# Finding the strain along [001] under uniaxial stress that gives NbVWSi6 (P2) the wanted density

Using PBE in VASP 6.6.1, we look for the strain along [001] under uniaxial stress at which NbVWSi6 (P2) reaches a density of 6.77 g/cm³, allowing 0.01 g/cm³ either way. Runs can only be done at the following settings: -2.4, -1.6, -0.8 and 0 %.

The first result, at 0 %, is 6.66 g/cm³. We know that stretching a crystal usually lowers its density. With the current value too low, that points toward -0.8 %, which comes out at 6.70 g/cm³. From a straight line through the last two points, the target should be at roughly -2.20 %. At -2.4 %, the nearest setting, we get 6.77 g/cm³. This is close enough to the target of 6.77 g/cm³, which ends the search after three runs.